**A search among crystals of space group R3m for a prescribed minimum direct gap**

The target is a minimum direct gap of 1.645 eV, within 0.100 eV, among 14 crystals of space group R3m. The minimum direct gap is obtained for one candidate at a time from PBEsol calculations in VASP 6.6.1.

Earlier calculations provide the volume per atom for each candidate, as given in the following table.

```
candidate    volume per atom (Å³)
MgAlGaO4                    10.34
Al4Sb2AsP                   25.34
ScAgS2                      20.06
Mg5Zn3Se7S                  24.22
NbAg3Te3Se                  30.25
BaSr2TiWO8                  15.53
Mg5TeSe2S2                  25.92
YAlAsP                      26.46
Mg2ZnCd2Te5                 32.61
Y2AlInN4                    12.38
Ge4SnTe4Se                  26.22
Al8As5P3                    21.97
Al2In3Sb5                   32.45
MgZnS2                      20.84
```

Earlier results for crystals of space group R3m show that those with a larger volume per atom mostly have a smaller minimum direct gap. This guides the choice of candidates.

1. Starting with MgZnS2, the calculation gives a minimum direct gap of 2.367 eV.
2. With the value too high, Ge4SnTe4Se is chosen next for its larger volume per atom of 26.22 Å³. Its result is 0.418 eV.
3. A straight line through the last two results puts the target at a volume per atom of about 22.83 Å³. Of those left, Al8As5P3 comes nearest (21.97 Å³), and it gives 1.986 eV.
4. A straight line through the last two results puts the target at a volume per atom of about 22.89 Å³. Mg5Zn3Se7S comes nearest among those left, at 24.22 Å³. It gives 1.580 eV.

This crystal is therefore the one sought, and the search ends.